## Choice of the biaxial strain in the (0001) plane for a given band gap of LiInTe2 (P3m1)

The aim is to find the biaxial strain in the (0001) plane at which LiInTe2 (P3m1) has a band gap of 0.98 eV, to within 0.01 eV. Calculations use B3LYP in VASP. All structures had first been relaxed using PBEsol. Runs are possible only at 0, +0.75, +1.5 and +2.25 %.

The first run, at 0 %, gives 1.04 eV. The search started at an end of the range. That result is too high. The remaining settings all lie on one side. We run +1.5 % next and obtain 0.92 eV. A straight line through the last two runs reaches the target at about +0.75 %. The nearest available setting is +0.75 %. It gives 0.98 eV. The target is met within the tolerance, and the search is complete.